Which biaxial strain in the (0001) plane brings the density of NaLiTaNbO6 (R3) to 5.793 g/cm³, within 0.009 g/cm³? PBEsol calculations in VASP 6.6.1 are made at several settings to find out. The available settings are limited to -0.75, 0, +0.75 and +1.5 %.

The first run, at 0 %, gives 5.851 g/cm³. It is known that stretching a crystal usually lowers its density. The value so far being too high, +0.75 % was chosen next and gave 5.788 g/cm³. This meets the target of 5.793 g/cm³ within the tolerance, and the search stops after two runs. Interpolating between the runs places exactly 5.793 g/cm³ at about +0.690 %.